# A screen of crystals with the zinc-blende structure for a chosen minimum direct gap

The aim was to identify which of 10 crystals with the zinc-blende structure had a minimum direct gap of 2.085 eV within 0.100 eV. Candidates were calculated one after the other with PBEsol+D3(BJ) in VASP.

Earlier calculations had provided the mean nearest-neighbour distance for every candidate, as summarised in the following table.

```
candidate,mean nearest-neighbour distance (Å)
InP,2.522
AlSb,2.644
GaAs,2.427
CdTe,2.777
BP,1.944
SnC,2.173
AlP,2.350
BeO,1.638
GaP,2.334
CdS,2.504
```

Previous results on crystals with the zinc-blende structure showed the mean nearest-neighbour distance and the minimum direct gap mostly moving in opposite directions, those with a larger mean nearest-neighbour distance having a smaller minimum direct gap. This guided the search.

First, 0.715 eV was obtained for InP. Since the value fell short of the target, the next candidate was chosen with a smaller mean nearest-neighbour distance. The calculation for GaP (2.334 Å) yielded 2.030 eV. The search among crystals ended here, as this candidate matched the target within the tolerance.